For Al2CO (P-6m2), the thickness of a film with (11-20) faces is varied until the electron affinity comes within 0.1 eV of 3.1 eV, with each setting calculated in VASP 6.6.1 at the r2SCAN level. Runs are possible at the following settings only: 3.5, 5.2, 6.9 and 8.6 Å.

Starting at 8.6 Å, the first result is 2.5 eV. Because the first run was placed at the end of the available range and its value was too low, the search is restricted to the settings on one side. The next run uses 6.9 Å, and 2.7 eV is obtained. The direction of the last step was correct, but its size was too small. A further step to 5.2 Å gives 2.8 eV. The last step went in the right direction but not far enough, so the next run is made further on, at 3.5 Å. It gives 3.1 eV. This is within the tolerance around the target of 3.1 eV, and the search is ended after four runs.